The task is to identify which of 14 crystals of space group Pm-3m that contain carbon has a mean nearest-neighbour distance within 0.020 Å of 2.538 Å, calculating the mean nearest-neighbour distance with PET-OMat-S in UPET for one candidate at a time. Already available is the mean atomic mass of every candidate, as shown below.

```
candidate,mean atomic mass (u)
La3AlC,91.14
Mn3SnC,59.11
Sc3PbC,70.82
MgNi3C,42.48
Y3TlC,96.62
TiCo3C,47.34
Ta4SiC3,98.49
ScRu3C,72.04
Ta3VC4,80.23
CdNi3C,60.10
GaCd3C,83.79
Zr4CN3,52.37
Ni3AgC,59.19
Gd3SbC,121.10
```

Earlier results show a trend for crystals of space group Pm-3m that contain carbon. Those whose mean atomic mass is higher mostly have a larger mean nearest-neighbour distance, and this guides the selection.

We start with MgNi3C: 2.062 Å. The result falls short of the target. Moving to a higher mean atomic mass, we take GaCd3C (83.79 u), which gives 2.531 Å. The search therefore ends: this is the crystal sought.